### Search of crystals of space group Fm-3m by elastic constant C11

Which of 9 crystals of space group Fm-3m has an elastic constant C11 of 309.6 GPa, within 10.0 GPa? The elastic constant C11 is calculated for one candidate at a time, with HSE06 in VASP. The table below gives the mean nearest-neighbour distance for each candidate. The values come from earlier calculations.

```
candidate  mean nearest-neighbour distance (Å)
Cs2PtCl6                                  2.63
Rb2PtCl6                                  2.60
Ca2NbAlO6                                 2.05
Sr2YFeO6                                  2.08
Sr2NbAlO6                                 2.09
K2PtCl6                                   2.58
Sr2LuFeO6                                 2.07
NbAlPb2O6                                 2.10
Ba2TiPbO6                                 2.17
```

Among crystals of space group Fm-3m, earlier results link mean nearest-neighbour distance and elastic constant C11. A larger mean nearest-neighbour distance mostly means a lower elastic constant C11. We pick candidates on that basis.

1. We begin with Rb2PtCl6 and get 18.9 GPa.
2. The result is below the target. We pick a crystal with a smaller mean nearest-neighbour distance. This is Sr2NbAlO6, at 2.09 Å. It gives 316.1 GPa.

This crystal fits. The search stops here.